The task is to find the pressure for which the density of BP (wurtzite) equals 3.112 g/cm³, allowing 0.005 g/cm³. Runs are done with LDA in GPAW. Only 0, 1.5, 3 and 6 GPa can be run, and nothing else is available.

First run at 0 GPa: 3.059 g/cm³.

The result is too low, and pressure raises the density. Moved to 3 GPa accordingly, which gives 3.110 g/cm³. That meets the target of 3.112 g/cm³ within tolerance. No further runs needed.